For NbO2 (Pbca), we search for the biaxial strain in the (001) plane that gives a density of 6.23 g/cm³, within 0.01 g/cm³, using PBE as implemented in Quantum ESPRESSO 7.5. We compute this quantity only at -2, -1, 0, +1 and +2 %.

At 0 %, the calculation yields 6.31 g/cm³. The value so far is too high. Since stretching a crystal usually lowers its density, the next run uses +1 %, which gives 6.23 g/cm³. This run satisfies the tolerance and completes the search.